**Locating a chosen ionisation energy among films with (10-11) faces**

The goal is a crystal with an ionisation energy of 5.921 eV, within 0.090 eV. The candidates are 12 films with (10-11) faces. We compute them one after another with PBEsol in GPAW 26.7.0. Previous calculations provide the band gap for all candidates. The table below collects them.

```
candidate        crystal structure              film  band gap (eV)
TiO2(10-11)                 P3_121             7.8 Å          3.437
MgGeO3(10-11)                  R-3             8.2 Å          2.326
B6As(10-11)                   R-3m             9.7 Å          0.168
CaCd2Sb2(10-11)              P-3m1            14.2 Å          0.430
Ge2Sn(10-11)                 P-3m1   3.4 Å, H-capped          0.751
BaCd2Sb2(10-11)              P-3m1             7.3 Å          0.603
Sc2O3(10-11)                  R-3c             4.4 Å          3.022
Ge(10-11)                 P6_3/mmc  10.7 Å, H-capped          0.612
Na3Sb(10-11)              P6_3/mmc             8.3 Å          0.334
Y2TeO6(10-11)                  R-3            14.7 Å          2.871
Lu2O3(10-11)                 P-3m1             8.1 Å          3.356
Ga2Se3(10-11)                 R-3c             8.0 Å          0.750
```

Earlier results for films with (10-11) faces show that a larger band gap mostly goes with a higher ionisation energy. This trend guides the choice of candidates.

Our first candidate, B6As(10-11), yields 5.458 eV. Since the value is below the target, we try Ge(10-11), with a larger band gap of 0.612 eV. This gives 4.358 eV. Contrary to the trend, Ge(10-11) takes us further from the target. This shows that the band gap does not decide everything. We continue. Since the value is below the target, we try MgGeO3(10-11), with a larger band gap of 2.326 eV. This gives 5.891 eV. It matches 5.921 eV within the tolerance. The search ends after three runs.